# The lattice parameter a of Zn3CdTe2Se2 (Pm) as a function of pressure

For Zn3CdTe2Se2 (Pm), we seek the pressure at which the lattice parameter a comes to 5.925 Å within 0.003 Å, using r2SCAN calculations in VASP. Calculations are available only at 0, 0.5, 1 and 1.5 GPa, so the answer must be chosen from these settings.

Starting at 0 GPa gives 5.965 Å. Because pressure usually shortens the lattice parameters, a value that is too high calls for a move to 0.5 GPa. That setting gives 5.945 Å.

The last two points, joined by a straight line, meet the target at roughly 1.00 GPa. The closest available setting is 1 GPa, with a result of 5.927 Å. This agrees with the target of 5.925 Å within the tolerance, so the search ends after three runs.